Using LDA in the unnamed code, I compute the ionisation energy of one candidate after another among 12 films with (110) faces until one is at 4.53 eV to within 0.10 eV.

Here is the band gap of each candidate, as known from earlier work:

```json
[
  {"candidate": "AlAgTe2(110)", "crystal structure": "I-42d", "film": "8.8 Å", "band gap (eV)": 1.336},
  {"candidate": "SiGe(110)", "crystal structure": "zinc blende", "film": "15.7 Å, H-capped", "band gap (eV)": 0.738},
  {"candidate": "BN(110)", "crystal structure": "zinc blende", "film": "11.5 Å", "band gap (eV)": 2.393},
  {"candidate": "K3Sb(110)", "crystal structure": "Fm-3m", "film": "14.5 Å", "band gap (eV)": 0.380},
  {"candidate": "PbTe(110)", "crystal structure": "rock salt", "film": "4.5 Å", "band gap (eV)": 0.967},
  {"candidate": "InSb(110)", "crystal structure": "zinc blende", "film": "13.7 Å", "band gap (eV)": 0.499},
  {"candidate": "Sn(110)", "crystal structure": "diamond", "film": "11.8 Å, H-capped", "band gap (eV)": 0.330},
  {"candidate": "AlN(110)", "crystal structure": "zinc blende", "film": "18.5 Å", "band gap (eV)": 2.801},
  {"candidate": "In4Se3(110)", "crystal structure": "Pnnm", "film": "9.3 Å", "band gap (eV)": 0.160},
  {"candidate": "CaF2(110)", "crystal structure": "fluorite", "film": "15.1 Å", "band gap (eV)": 5.957},
  {"candidate": "Li2SiO3(110)", "crystal structure": "Cmc2_1", "film": "9.2 Å", "band gap (eV)": 4.406},
  {"candidate": "Ga2SbP(110)", "crystal structure": "–", "film": "9 Å, P at the surface", "band gap (eV)": 0.337}
]
```

For films with (110) faces, earlier results suggest that when the band gap is larger, the ionisation energy is mostly higher as well. That guides my next pick. I started with AlN(110) and got 5.90 eV. To bring the value down I chose SiGe(110), whose band gap of 0.738 eV is smaller. Its result is 4.51 eV. That matches 4.53 eV within tolerance, so I have my crystal.